Sought: a crystal among 15 crystals of space group P6_3/mmc with a maximum zone-centre phonon frequency without LO shift of 255 cm⁻¹, to within 20 cm⁻¹. Calculations use PET-OMAD-S in UPET, one candidate after another. From earlier calculations, the volume per atom of every candidate is already known.

| candidate | volume per atom (Å³) |
|---|---|
| Mg3Pt2 | 19.6 |
| Mg2Sn | 22.4 |
| Ta2PC | 13.3 |
| GaInO3 | 11.6 |
| BaTaTe3 | 30.6 |
| InSiB | 17.1 |
| Nb2BAs | 14.6 |
| GaC | 12.4 |
| LiNbS2 | 15.4 |
| SrLiP | 21.5 |
| TlCN2 | 16.5 |
| Ni3Sb | 12.4 |
| Na3P | 23.2 |
| LiCdSn | 21.8 |
| BaInAs | 30.6 |

For crystals of space group P6_3/mmc, earlier results show that the maximum zone-centre phonon frequency without LO shift is mostly lower when the volume per atom is larger, so the next candidate is chosen with that in mind.

First up is Mg3Pt2, with a result of 276 cm⁻¹. That is too high, so a crystal with a larger volume per atom comes next: SrLiP, with 21.5 Å³. It gives 411 cm⁻¹. With SrLiP, the result moves away from the target despite its volume per atom. The rule of thumb is only a guide, and the search continues. Since the value is too high, Mg2Sn follows, with its larger volume per atom of 22.4 Å³. The result is 241 cm⁻¹. This crystal is the one that was looked for, so the search ends here.